## Setting the volume per atom of WSe2 (P6_3/mmc) by adjusting the strain along [1-100] under uniaxial stress

At what strain along [1-100] under uniaxial stress does WSe2 (P6_3/mmc) get a volume per atom of 20.15 Å³, within 0.01 Å³? Calculations with SevenNet-l3i5+D3(BJ) in SevenNet answer that. Settings other than -1, 0, +1 and +2 % could not be run, so only those values are covered.

I began at 0 % and got 19.99 Å³.

Given that stretching a crystal usually gives it more volume and that the result is too low, +2 % is next. That run returned 20.15 Å³. Close enough: the result is within tolerance, and two runs were needed in total.